Which strain along [100] under uniaxial stress brings the volume per atom of SiO2 (rutile) to 8.016 Å³ within 0.004 Å³? PBE runs in VASP 6.6.1 decide it. Settings other than -0.75, 0, +0.75 and +1.5 % cannot be run.

Run 1, at 0 %, gives 8.046 Å³. Because stretching a crystal usually gives it more volume and the current value is too high, -0.75 % is tried next. It gives 8.017 Å³. That meets the target of 8.016 Å³ within tolerance after two runs. Search complete.